Target: a work function of 4.4 eV, within 0.1 eV. Candidates: 15 films with (100) faces that contain oxygen. Method: PBE in VASP 6.6.1, one candidate per run.

Earlier calculations provide the following values of mean nearest-neighbour distance.

```
candidate	crystal structure	film	mean nearest-neighbour distance (Å)
RhIrO4(100)	Cmmm	12.8 Å	1.966
CuBiTeO(100)	P4/nmm	4.1 Å	2.289
MgSnO2(100)	P4/nmm	4.7 Å	2.012
NbVO4(100)	P-42_1m	4.7 Å	1.867
CaHfTeO2(100)	I4mm	5.7 Å	2.270
CrO2(100)	P4_2/mnm	6.7 Å	1.839
Ti2TeO3(100)	–	9 Å, Te at the surface	2.048
IrO2(100)	rutile	4.5 Å	1.966
Rb3PtO2(100)	P4_2/mnm	13.0 Å	2.331
CrMoO4(100)	Cmmm	9.7 Å	1.892
CeRuPO(100)	P4/nmm	6.0 Å	2.273
Ir5Se2O8(100)	–	11 Å, Se at the surface	2.029
CoSbO4(100)	I-4m2	5.9 Å	1.900
Hf3WO8(100)	Cmmm	3.4 Å	1.994
NbWO4(100)	Cmmm	14.1 Å	1.980
```

For films with (100) faces that contain oxygen, mean nearest-neighbour distance and work function mostly move in opposite directions in earlier results. A larger mean nearest-neighbour distance therefore suggests a smaller work function.

1. The search begins with Rb3PtO2(100), which gives 2.0 eV.
2. Below the target, the search moves to a smaller mean nearest-neighbour distance and takes MgSnO2(100) (2.012 Å). This gives 4.4 eV.

This is the crystal sought. In total, two runs were made.